This search determined the biaxial strain in the (001) plane at which the minimum direct gap of GaAl3N4 (Cm) equalled 4.715 eV within 0.010 eV, using HSE06@PBE in GPAW. Before these calculations, all structures had been relaxed using PBEsol. Calculations could be carried out only at -1, -0.5, 0, +0.5 and +1 %.

Starting at 0 %, the calculation returned 4.855 eV.
With the result too high and no direction yet known, the next run was placed at -0.5 %. It gave 4.911 eV.
A linear estimate from the last two runs gave about +1.25 %, and the calculation was therefore made at +1 %, the nearest setting, yielding 4.708 eV.
This met the tolerance, and the search stopped after three runs.